To find a volume per atom of 29.535 Å³ within 0.700 Å³ among 12 crystals that contain mercury, we calculated the candidates one at a time with PET-OMat-S in UPET.

The mean atomic mass is already known for every candidate and is listed below.

| candidate | structure | mean atomic mass (u) |
|---|---|---|
| Cd2Ni6HgPb3 | P-6m2 | 116.6 |
| HgPb2Te3 | Imm2 | 166.3 |
| Cu2Hg2N | P4/mmm | 108.5 |
| Hg6Te5S | Cm | 156.1 |
| Ag2HgGeTe3Se | Cm | 118.8 |
| MgCd2Hg3Se6 | P3m1 | 110.4 |
| HgPtSn | half-Heusler | 171.5 |
| Cu2HgSnS4 | I-4 | 71.8 |
| CdHgS2 | P-4m2 | 94.3 |
| Hg2TeS | Cm | 140.2 |
| MgHg4Te2Se3 | R3m | 131.9 |
| Hg2AsCl | R3m | 127.9 |

In earlier results for crystals that contain mercury, the ones with a higher mean atomic mass have mostly had a larger volume per atom too. We use this to pick the next candidate. We start with Ag2HgGeTe3Se, which gives 31.780 Å³. That is too high, so next comes a crystal with a lower mean atomic mass: MgCd2Hg3Se6, at 110.4 u. It gives 29.835 Å³. This crystal is the one we were after, and the search ends.